The task is to find, among 12 crystals of 5 elements, the one with a formation energy of -0.38 eV/atom within 0.06 eV/atom. Calculations with r2SCAN in VASP treat the candidates one by one. Earlier calculations give the volume per atom of each candidate, as the following table lists.

| candidate | structure | volume per atom (Å³) |
|---|---|---|
| BaAg2GeSeS3 | Cm | 24.5 |
| Cu2HgSiTe3Se | Cc | 27.0 |
| MgZn3Si2Ge2N8 | P1 | 10.9 |
| Ga4Cu2AsPSe4 | C222 | 21.7 |
| ZnCu2GeSe2S2 | Pmn2_1 | 20.1 |
| CdAg2SnSe2S2 | Aem2 | 26.5 |
| KCdGeO3F | P-6m2 | 17.2 |
| Na2CaYCuS4 | P-42m | 25.2 |
| ZnCdCu4Ge2Se8 | Amm2 | 22.5 |
| MnH4BrClO2 | Cm | 13.8 |
| CsCdCO3F | P-6m2 | 15.8 |
| SrNiWPbO6 | F-43m | 12.4 |

Earlier results for crystals of 5 elements show that those with a larger volume per atom mostly have a higher formation energy. This guides the choice of candidates.

1. A calculation for CsCdCO3F, the first candidate, gives a formation energy of -1.85 eV/atom.
2. That is too low, so the next candidate has a larger volume per atom: Cu2HgSiTe3Se, with a volume per atom of 27.0 Å³. It gives -0.10 eV/atom.
3. A linear estimate from the last two results places the target near a volume per atom of 25.2 Å³. The closest candidate left is Na2CaYCuS4, at 25.2 Å³, which yields -1.41 eV/atom.
4. A straight line through the last two results reaches the target at a volume per atom near 26.6 Å³. Nearest among those left is CdAg2SnSe2S2 (26.5 Å³), with a result of -0.34 eV/atom.

This crystal meets the target of -0.38 eV/atom, so no further candidate follows.